Task: find the biaxial strain in the (111) plane at which the maximum zone-centre phonon frequency without LO shift of MgTe2 (Pa-3) reaches 224 cm⁻¹, within 1 cm⁻¹. Calculations with PBE in VASP answer this. Calculations can be set up at -1.5, -0.75, 0, +0.75 and +1.5 % and at no other settings.

The search begins at 0 %, with a result of 211 cm⁻¹. The value is below target. To find the direction, the next run is at +0.75 %: 208 cm⁻¹.

Reversing direction to -0.75 % gives 217 cm⁻¹. The last two runs, joined by a straight line, meet the target at roughly -1.92 %. The next run is at -1.5 %: 224 cm⁻¹. This is close enough to 224 cm⁻¹. The search is complete.

The table gives every run from the preceding steps, ordered as they were performed.

| strain (%) | max. phonon at Γ, no LO shift (cm⁻¹) |
|---|---|
| 0 | 211 |
| 0.75 | 208 |
| -0.75 | 217 |
| -1.5 | 224 |